Here the aim is to find, among 8 crystals of space group R3m that contain phosphorus, one with a volume per atom of 17.49 Å³, within 0.40 Å³. The calculations use PBEsol+D3(BJ) in GPAW 26.7.0 and cover one candidate at a time. The candidates and their known values of mean atomic mass are shown below.

| candidate | mean atomic mass (u) |
|---|---|
| In2AsP | 84 |
| Mg2PI | 52 |
| AlTlAsP | 84 |
| AlInAsP | 62 |
| AlBP2 | 25 |
| B12AsP | 17 |
| GaBP2 | 36 |
| AlInP2 | 51 |

Earlier results for crystals of space group R3m that contain phosphorus show that those with a higher mean atomic mass mostly have a larger volume per atom. This guides the choice. The first candidate is AlBP2. Its volume per atom comes out as 15.48 Å³. This falls short of the target. The next crystal, GaBP2, has a higher mean atomic mass of 36 u. Its result is 15.55 Å³. The result is too low. The next candidate is AlInP2, with a higher mean atomic mass of 51 u. It gives 22.21 Å³. No crystal met the target. The search rule and the computed values together suggest a mean atomic mass of 36 u to 51 u. Every untried candidate lies outside this range. In total, three runs were made. The closest result was 15.55 Å³, obtained for GaBP2.